The question is which of 12 films that contain rhodium has a maximum atomic spin moment equal to 2.03 μB to within 0.10 μB. Candidates are calculated one after another with PBEsol, using VASP. Earlier calculations give the following values of density of states near the Fermi level for the candidates.

| candidate | crystal structure | film | DOS within 0.2 eV of the Fermi level (states/eV per atom) |
|---|---|---|---|
| CoNi2Cu2Rh(100) | – | 12 Å, Rh at the surface | 1.12 |
| CoNiRh2(001) | – | 8 Å, Ni at the surface | 1.52 |
| Co4Rh(010) | Immm | 3.5 Å | 1.40 |
| Ni2Cu2Rh(001) | – | 12 Å, Rh at the surface | 1.22 |
| MgFeRh2(110) | – | 8 Å, Mg at the surface | 0.76 |
| TiMnRh2(110) | – | 8 Å, Ti at the surface | 0.74 |
| CoRh2Ru(001) | – | 8 Å, Ru at the surface | 1.54 |
| Co2Rh(10-10) | P-3m1 | 6.7 Å | 1.34 |
| Co3Rh(311) | Cu3Au type | 5.4 Å | 1.38 |
| Ni2Rh3(111) | – | 11 Å, Ni at the surface | 1.80 |
| Co4Pt2Rh3(001) | – | 12 Å, Pt at the surface | 1.47 |
| NiRh4(110) | – | 13 Å, Ni at the surface | 1.55 |

For films that contain rhodium, earlier results indicate that density of states near the Fermi level and maximum atomic spin moment mostly move in opposite directions: a higher density of states near the Fermi level goes with a smaller maximum atomic spin moment. This relation is used to select candidates. Run 1, NiRh4(110): 0.48 μB. The value is too low. CoNi2Cu2Rh(100), with its lower density of states near the Fermi level of 1.12 states/eV per atom, is calculated next and yields 1.67 μB. Below target. Selecting a lower density of states near the Fermi level: MgFeRh2(110), density of states near the Fermi level 0.76 states/eV per atom, result 3.02 μB. Search terminated without result. From the results so far and the search rule, the sought crystal should have a density of states near the Fermi level between 0.76 states/eV per atom and 1.12 states/eV per atom. None of the untried candidates falls in this interval. Closest value obtained: 1.67 μB, for CoNi2Cu2Rh(100).